## Searching crystals of space group Cmcm for a target maximum zone-centre phonon frequency without LO shift

The question is which of 12 crystals of space group Cmcm has a maximum zone-centre phonon frequency without LO shift of 818 cm⁻¹, within 30 cm⁻¹. I calculated candidates one at a time using PBEsol in VASP. For each candidate, the mean nearest-neighbour distance from earlier calculations is as follows.

```
candidate	mean nearest-neighbour distance (Å)
Na2SeO4	1.851
YbSi	2.717
NaTaO3	2.078
LaPd	3.004
AgHgS	2.450
Al2O3	1.873
VAlB	2.085
Li4SiO4	1.776
NbSi2	2.511
LiI	2.796
LaAu	3.104
Na2SO4	1.727
```

The choice follows a trend seen earlier among crystals of space group Cmcm, where a larger mean nearest-neighbour distance mostly goes with a lower maximum zone-centre phonon frequency without LO shift. For LiI, the first one I calculated, the maximum zone-centre phonon frequency without LO shift is 250 cm⁻¹. To bring the value up I chose VAlB, with a smaller mean nearest-neighbour distance (2.085 Å). It gives 862 cm⁻¹. Above the target, so I went to a larger mean nearest-neighbour distance. AgHgS (2.450 Å) gives 307 cm⁻¹. After three runs, the search ends without a match. Going by the results so far and the rule I used to pick candidates, the crystal I am after should have a mean nearest-neighbour distance between 2.085 Å and 2.450 Å, but none of the untried candidates falls in that range. The closest I got was VAlB, at 862 cm⁻¹.